## A target maximum zone-centre phonon frequency without LO shift among crystals that contain thallium

Which of these 12 crystals that contain thallium has a maximum zone-centre phonon frequency without LO shift of 553 cm⁻¹, within 20 cm⁻¹? We find out by calculating one candidate after another with PBEsol in GPAW. From earlier calculations, the volume per atom of each candidate is already known:

```
candidate,structure,volume per atom (Å³)
KNa2TlF6,Fm-3m,19.15
ScTlSe2,R-3m,24.88
Ga2InTl3C3,P-62m,18.77
KTlI2,P-3m1,42.04
TlCl,rock salt,31.53
InTlS2,P6_3/mmc,23.20
LiTl2BiCl6,P4/mmm,28.76
CsTlSnF6,P3m1,18.90
Tl3Br2Cl,P-6m2,33.62
GaTlSb2,P-4m2,32.21
Lu3TlC,Pm-3m,20.91
TlCu2Se2,I4/mmm,20.18
```

Among crystals that contain thallium, a larger volume per atom has mostly gone with a lower maximum zone-centre phonon frequency without LO shift in earlier results, so the search uses that.

First candidate: KNa2TlF6. Its maximum zone-centre phonon frequency without LO shift comes out at 504 cm⁻¹. Too low, so we go to a smaller volume per atom: Ga2InTl3C3 (18.77 Å³), which gives 716 cm⁻¹. Too high. So next a crystal with a larger volume per atom: CsTlSnF6, whose volume per atom is 18.90 Å³. It gives 541 cm⁻¹. That matches the target of 553 cm⁻¹, so this crystal is the one, found after three runs.